### Selecting a crystal by transverse speed of sound from among crystals that contain titanium

Among 15 crystals that contain titanium, we look for one whose transverse speed of sound lies within 0.10 km/s of 4.20 km/s. The calculations use the unnamed code at the r2SCAN level, one candidate at a time.

Below, the candidates are listed together with their mean atomic mass, which is known beforehand.

```
candidate	structure	mean atomic mass (u)
TiNb2C3	P-3m1	44.95
TiTaW2	Cmm2	149.12
ZrHf2TiN4	I-4m2	69.01
HfTiPC	P4/mmm	67.34
TiPdSi	half-Heusler	60.79
TiTaSi2	R-3m	71.25
TiWC	P3m1	81.24
TiAlRuW	F-43m	89.94
TiAl2Ag	I-4m2	52.43
Ba2ZrTiO6	P4/mmm	50.97
TiN	rock salt	30.94
HfTiN2	Pmmn	63.59
TiPt3	Cu3Au type	158.28
HfTiPb2O6	P4mm	73.68
Ti3Co4Ag	R-3m	60.90
```

For crystals that contain titanium, earlier calculations indicate that a lower transverse speed of sound mostly accompanies a higher mean atomic mass. The candidates are ranked accordingly.

The first candidate is TiTaSi2, with a calculated transverse speed of sound of 2.74 km/s. The result lies below the target. We therefore move to a lower mean atomic mass and try TiN (30.94 u), which gives 6.12 km/s. A straight line through the last two results puts the target at a mean atomic mass of about 53.84 u. Of the remaining candidates, TiAl2Ag comes closest (52.43 u), and it gives 3.20 km/s. Drawing a straight line through the two most recent results points to a mean atomic mass near 45.07 u. We therefore try TiNb2C3 (44.95 u) and obtain 5.53 km/s. As the value exceeds the target, a crystal with a higher mean atomic mass is chosen next. This is Ba2ZrTiO6, at 50.97 u, and the result is 4.20 km/s. This crystal meets the target of 4.20 km/s, which concludes the search after five runs.